I tried to determine the thickness of a hydrogen-capped film with (11-20) faces at which Ge (P6_3/mmc) reaches an electron affinity of 2.704 eV, allowing a deviation of 0.040 eV. All runs were done with PBEsol+D3(BJ) in SIESTA 5.4.2. The atomic positions and cell shapes come from a relaxation that I had done before with r2SCAN. I could only run the calculations at 4, 6, 8 and 10 Å.

My first run, at 10 Å, gave 3.141 eV.

The starting setting was already at the limit of the range, and the value was too high, so only one direction was left to search. The run with 6 Å gave 2.731 eV. Because this result is within the tolerance of the target, I did not need any further runs.